GaAs (wurtzite): volume per atom against biaxial strain in the (0001) plane

This run series determines the biaxial strain in the (0001) plane at which the volume per atom of GaAs (wurtzite) reaches 22.1 Å³, within 0.1 Å³. Each run is a PET-OMat-S+D3(BJ) calculation in UPET. The available settings are limited to -2.4, -1.2, 0, +1.2 and +2.4 %.

The starting setting is 0 %. The calculated value there is 23.0 Å³.

The current value is too high. It is known that stretching a crystal usually gives it more volume. The search therefore moves to -1.2 %, which gives 22.5 Å³.

Fitting a straight line to the last two runs gives an estimate of -2.2 %. The run is made at -2.4 %, the nearest available setting. The result is 22.1 Å³.

The run at -2.4 % gives 22.1 Å³. This meets the target of 22.1 Å³. The search took three runs.